Finding the biaxial strain in the (001) plane that gives Ti5Nb (Pmm2) a chosen mean nearest-neighbour distance

At which biaxial strain in the (001) plane does the mean nearest-neighbour distance of Ti5Nb (Pmm2) come to 2.6568 Å, within 0.0030 Å? I used PBEsol calculations in GPAW to find out. I can only run the calculation at the following settings: -3, -2, -1 and 0 %.

I started at 0 %, which gives 2.6777 Å. The current value is too high. From physics, stretching a crystal usually moves its atoms apart. The next setting is therefore -2 %, and there the value is 2.6393 Å. A straight line through the two latest runs points to about -1.1 %. The nearest available setting is -1 %, where I obtained 2.6582 Å. I accepted this value, since it lies within the tolerance, and made no further runs.

All runs are collected in the following table in the order in which they were carried out.

```
strain (%)	mean nearest-neighbour distance (Å)
0	2.6777
-2	2.6393
-1	2.6582
```